# Finding the biaxial strain in the (001) plane that gives Cr2Tl (I4/mmm) a chosen in-plane stress

For Cr2Tl (I4/mmm), an in-plane stress of -5.1 GPa is targeted, with a tolerance of 0.6 GPa. The biaxial strain in the (001) plane is varied, and each setting is calculated with r2SCAN in the unnamed code. Only the settings -3, -1.5, +1.5 and +3 % are accessible in the calculations.

The search begins at +1.5 %, which gives 3.4 GPa. It is known that more stretching needs more tensile stress. With the current value too high, this fixes the side on which the next setting lies. The run at -3 % gave -5.3 GPa. This result lies within the tolerance, so the search ends here.